The goal is a band gap of 1.275 eV, to within 0.090 eV, among 10 crystals that contain oxygen. Candidates are calculated one after another with PBE+D3(BJ) in GPAW 26.7.0. Relaxation of the structures had been done earlier, with PBE. The mean atomic mass of each candidate, known beforehand, is listed below.

| candidate | structure | mean atomic mass (u) |
|---|---|---|
| CsRbCl2O6 | R3m | 38.53 |
| LiNO3 | R-3c | 13.79 |
| MgZn3O4 | Amm2 | 35.56 |
| ZnAlInO4 | Imma | 38.74 |
| MgZn2CdO4 | Cm | 41.43 |
| AlGa2InO6 | R3 | 37.72 |
| ZnCdO2 | P4/mmm | 52.45 |
| GaIn3O6 | R3 | 51.02 |
| MgGeO3 | I4/mcm | 28.99 |
| ZnSiO3 | R32 | 28.29 |

In earlier results for crystals that contain oxygen, mean atomic masses and band gaps mostly move in opposite directions: a higher mean atomic mass, a smaller band gap. The selection follows this trend.

1. The calculation for ZnCdO2, the first candidate, yields 0.000 eV.
2. The value falls short of the target, so the next candidate has a lower mean atomic mass. MgZn2CdO4, at 41.43 u, gives 0.806 eV.
3. From the last two results, a linear estimate puts the target near a mean atomic mass of 35.02 u. The next candidate is therefore MgZn3O4, with 35.56 u. It gives 1.273 eV.

It meets the target 1.275 eV, and the search ends with this crystal.